The question here is at which biaxial strain in the (0001) plane the density of In6SbAs2P3 (P3m1) reaches 5.277 g/cm³, within 0.005 g/cm³. We answer it with MACE-MPA-0+D3(BJ) calculations in MACE 0.3.16. The available settings are limited to -1.5, -1, -0.5 and 0 %.

At 0 %, the first calculation yields 5.182 g/cm³. Our current value is too low, and stretching a crystal usually lowers its density. The search therefore moves to -1 %, which gives 5.244 g/cm³. From a straight line through the previous two runs, the estimate is about -1.53 %. The next run is at -1.5 %, as near to it as we can get, giving 5.276 g/cm³. This run hits the target. At -1.5 % the value is 5.276 g/cm³, and we needed three runs to get there.